Problem: which of 11 crystals of four elements has an effective electron mass of 0.28 mₑ, within 0.01 mₑ? The effective electron mass is calculated with r2SCAN in VASP 6.6.1, one candidate at a time.

For each candidate, the minimum direct gap is already available from previous calculations:

```
candidate           minimum direct gap (eV)
Cd6TeSe3S2 (P3m1)                       0.3
ZnAl4CdO8 (F-43m)                       3.9
AlBSbP (P3m1)                           1.4
Na2CdSiO4 (C222_1)                      3.1
AlGa2SbAs2 (I-4m2)                      0.7
HfSnPb2O6 (Pmm2)                        3.3
Rb2InAgCl6 (Fm-3m)                      1.5
BaSrTi2O6 (Amm2)                        2.6
HfSiGe2O8 (Pmmm)                        2.2
Y2ScInN4 (P4mm)                         0.9
Sr4MgZnN4 (Cmmm)                        0.5
```

In earlier results for crystals of four elements, the minimum direct gap and the effective electron mass mostly rise together: a larger minimum direct gap, a larger effective electron mass. This trend guides the search among the candidates.

The first candidate is ZnAl4CdO8. Its effective electron mass comes out at 0.35 mₑ.

Since the value exceeds the target, we move to a smaller minimum direct gap and take HfSnPb2O6, whose minimum direct gap is 3.3 eV. The result is 0.35 mₑ.

The value is above the target. The next candidate, BaSrTi2O6, has a smaller minimum direct gap of 2.6 eV and yields 0.70 mₑ.

The result for BaSrTi2O6 moved away from the target, against the rule of thumb. The minimum direct gap is therefore not all that counts. The search continues. To lower the result, Cd6TeSe3S2 is taken next, with a smaller minimum direct gap of 0.3 eV. It gives 0.10 mₑ.

A straight line through the last two results puts the target at a minimum direct gap of about 1.0 eV. Of the remaining candidates, Y2ScInN4 comes nearest (0.9 eV). It gives 0.29 mₑ.

The result is within the tolerance, so this is the crystal that was looked for.